**Nb4N3 (I4/mmm): choosing the biaxial strain in the (001) plane to reach a given volume per atom**

I searched for the biaxial strain in the (001) plane at which the calculated volume per atom of Nb4N3 (I4/mmm) equals 11.531 Å³ within 0.040 Å³. All runs used PBEsol in VASP. I could run the calculations only at the following settings: -3.6, -2.4, -1.2 and 0 %.

The starting point was 0 %, where the value came out as 11.645 Å³. The last result was too high, and because stretching a crystal usually gives it more volume, the following run used −1.2 %. It returned 11.429 Å³. This search found no suitable setting. For the neighbouring settings −1.2 % and 0 %, the results lie on either side of 11.531 Å³, each outside the tolerance. I take −1.2 %, at 11.429 Å³, as the closest, and linear interpolation suggests about −0.6 %.